I sought the pressure at which the minimum direct gap of AlGaBN3 (P3m1) comes to 3.555 eV with a tolerance of 0.020 eV, running PBEsol calculations in GPAW at several settings. The geometries come from an earlier relaxation with r2SCAN. The available data are limited to the settings 0, 3, 6, 9 and 12 GPa.

The run at 0 GPa, with which I began, gives 3.405 eV. I began at one end of the range of settings, and the result there was too low. All remaining candidates lie on the opposite side, so the second run uses 3 GPa. It gives 3.486 eV.

Drawing a straight line through the two most recent points, I expect the target at about 5.6 GPa. The nearest setting I can use is 6 GPa, giving 3.564 eV. The result falls within the tolerance, and three runs were enough to reach it.

The table below lists all the runs described above, in the order in which I made them.

| pressure (GPa) | minimum direct gap (eV) |
|---|---|
| 0 | 3.405 |
| 3 | 3.486 |
| 6 | 3.564 |